Among 13 crystals that contain cadmium, we look for a band gap of 1.4 eV, to within 0.2 eV, running HSE06@PBE in GPAW 26.7.0 for one candidate after another. Before the calculations, each structure was relaxed with r2SCAN. Each candidate's mean atomic mass is known in advance and listed below.

```
candidate	mean atomic mass (u)
MgCd3S4 (Pm)	61.2
Cd3Te2S (Cm)	104.1
CsCdBr3 (P6_3/mmc)	97.0
CdTe (zinc blende)	120.0
MgCdSn2O4 (Pm)	54.8
Zn4CdS5 (P3m1)	53.4
Mg3Zn2Cd5Se4S6 (P1)	63.7
Zn2CdTe3 (Cmc2_1)	104.3
GaInCdSe4 (I-4)	87.5
Sr4MgCdSi4O14 (P-4)	34.3
Ca3CdC4O12 (P-1)	23.6
In2CdS4 (Aem2)	67.2
CaCdSn2O6 (R3)	48.6
```

Guiding the choice is a trend from earlier results for crystals that contain cadmium: those with a higher mean atomic mass mostly have a smaller band gap.

1. For Sr4MgCdSi4O14, the first candidate, the band gap is 5.6 eV.
2. Too high. Turning to a higher mean atomic mass, the next candidate is Zn2CdTe3 (104.3 u), which gives 1.8 eV.
3. Above target, so the search moves to a higher mean atomic mass: CdTe at 120.0 u gives 1.4 eV.

This is the crystal that was looked for. It meets 1.4 eV, and the search needed three runs.